The aim here is to find the strain along [100] under uniaxial stress at which the transverse strain of In2CdTe2Se2 (C2) reaches 0.76 %, within 0.08 %. The calculations use PBE in GPAW. The settings available for the runs were -3, -1.5, +1.5 and +3 %, and no others.

The search begins at -1.5 %, with a result of 0.40 %. The value so far is too low. Since a crystal that is stretched in one direction usually shrinks across it, the next setting should lie on the side that corrects this, so we try -3 %, which gives 0.81 %. Since the result now agrees with the target within the tolerance, no further runs are needed.